**Picking one of the crystals of three elements by its bulk modulus**

Which of 11 crystals of three elements has a bulk modulus of 208.3 GPa, give or take 6.0 GPa? To answer this, we calculate the bulk modulus of one candidate after another, using SCAN in VASP 6.6.1.

Before starting, we gather the formation energy of each candidate from earlier calculations in the following table.

| candidate | formation energy (eV/atom) |
|---|---|
| NaLi2As (Heusler) | -0.7002 |
| Al2SbAs (P-4m2) | -0.3666 |
| BaTiS3 (R3m) | -1.9029 |
| Al3SbAs2 (P3m1) | -0.4299 |
| Al4As3P (P-43m) | -0.6335 |
| PbTiO3 (cubic perovskite) | -2.5889 |
| Ca4TeS3 (Pm-3m) | -2.2063 |
| ZrPtGe (half-Heusler) | -1.3223 |
| YRuBi (half-Heusler) | -0.3361 |
| YAlO3 (R32) | -3.4795 |
| BaTaO3 (cubic perovskite) | -3.1318 |

Earlier results for crystals of three elements show that those with a higher formation energy mostly have a lower bulk modulus, and we use this to guide the choice of candidates. We start with Al3SbAs2, whose bulk modulus comes out as 67.6 GPa. Too low. A crystal with a lower formation energy should bring us closer, so we try PbTiO3 with -2.5889 eV/atom, which gives 206.5 GPa. The search among the crystals is complete, since this one meets the target of 208.3 GPa.